For 14 crystals that contain sulfur, the question is which one reaches a mean nearest-neighbour distance of 2.4072 Å within 0.0200 Å. One candidate after another is calculated with PBEsol, using the unnamed plane-wave code. The table below gives the mean atomic mass of each candidate, which is available in advance.

```
candidate            mean atomic mass (u)
Mg3Hg3SeS5 (P3m1)                      76
InAgSeS (P3m1)                         83
BaTiS3 (P6_3/mmc)                      56
MgZnS2 (Pmc2_1)                        38
CuAu2PS4 (I-4)                         77
TiZnCu2Se2S2 (Aem2)                    58
PbSO4 (Pmn2_1)                         51
NaNbS3 (R3c)                           42
ZnCd2Hg2S5 (Cm)                        85
Ga4SiGeS2 (I-4)                        55
TiNb2VS8 (Cm)                          45
Mg2Zn4Te3S3 (Cm)                       66
Pb2SeS (P2/m)                         131
GaInS3 (P6_3/mmc)                      56
```

For crystals that contain sulfur, earlier results indicate that the mean nearest-neighbour distance is mostly larger where the mean atomic mass is higher. This trend guides the choice.

1. First in line is MgZnS2. Its calculated mean nearest-neighbour distance is 2.3517 Å.
2. The value is below the target. Moving to a higher mean atomic mass, the search turns to NaNbS3 (42 u), which gives 2.3930 Å.

In total two runs were needed to find the crystal that was looked for.